**Controlling the strain normal to the plane of TiNbSi2 (Cmmm) through the biaxial strain in the (001) plane**

The question addressed here was at which biaxial strain in the (001) plane the strain normal to the plane of TiNbSi2 (Cmmm) would equal -1.20 % to within 0.20 %. It was answered with PBEsol calculations in VASP. The grid of settings comprised -2.4, -1.2, +1.2 and +2.4 % only.

The search began at -1.2 %, where the value was 1.22 %. The run so far had given a value that was too high. The next setting, +2.4 %, was taken on the side indicated because a crystal that is stretched in a plane usually gets thinner across it. It yielded -2.19 %. A linear estimate from the last two runs placed the target near +1.4 %, so the next run was made at +1.2 %, the closest available setting. It gave -1.11 %. The result met the target of -1.20 % within the tolerance, so no further runs were made.

In the order of execution, the runs described in this section were as follows.

| strain (%) | normal strain (%) |
|---|---|
| -1.2 | 1.22 |
| 2.4 | -2.19 |
| 1.2 | -1.11 |